Finding the share of Te replaced by S that gives CdHgTeSe (Pmm2) a chosen density

I wanted to know at which share of Te replaced by S the density of CdHgTeSe (Pmm2) reaches 6.41 g/cm³, within 0.01 g/cm³. I answered this with calculations using MACE-MPA-0+D3(BJ) in MACE. The answer has to come from runs at 0, 25, 50, 75 and 100 %, as I cannot run at any other setting.

A first calculation at 0 % gives 6.71 g/cm³. The first run was at an extreme setting and gave a value that was too high. Only settings on one side of it remain, so I continued with 25 %, which gives 6.64 g/cm³. The last step went the right way but not far enough, so I ran 50 %, further on. It gives 6.59 g/cm³. That was the right direction, but not far enough. The next run, at 75 %, gives 6.49 g/cm³. The linear estimate from the last two runs is about 95 %. I used 100 %, the nearest setting available, and it gives 6.41 g/cm³. This is within the tolerance, so I ended the search here.